The target was a density of 5.078 g/cm³, within 0.009 g/cm³, for BaTe (rock salt), to be reached by choosing the strain along [001] under uniaxial stress. The calculations were done with PBEsol in VASP 6.6.1. Only 0, +1.2, +2.4 and +3.6 % were available as settings for the runs.

A first run was made at 0 %, giving 5.199 g/cm³. The value so far was too high. Since stretching a crystal usually lowers its density, the next run used +2.4 %, which gave 5.101 g/cm³. The last step went the right way but not far enough, so the next run was at +3.6 %, further on. It gave 5.054 g/cm³. No setting met the target. The target of 5.078 g/cm³ lay between the results for the neighbouring settings +2.4 % and +3.6 %, but neither result was within the tolerance. The closest was +2.4 %, with 5.101 g/cm³. A straight line between the two results reaches the target at about +3.0 %.

The following table records every run described above, in order of execution.

```
strain (%)  density (g/cm³)
0                     5.199
2.4                   5.101
3.6                   5.054
```